### Finding the right pressure for a chosen minimum direct gap in AlB4N5 (Cm)

At which pressure does the minimum direct gap of AlB4N5 (Cm) reach 2.38 eV, give or take 0.02 eV? Calculations with rev-vdW-DF2 in VASP can answer that. Only 0, 4, 8 and 12 GPa are available as settings for the runs.

At 0 GPa, the first calculation comes out at 2.72 eV. The opening run sat at one end of the range of settings, and its value was too high. With only one direction left to explore, we move to 8 GPa, which produces 2.37 eV. With this result inside the tolerance, the search is complete after two runs.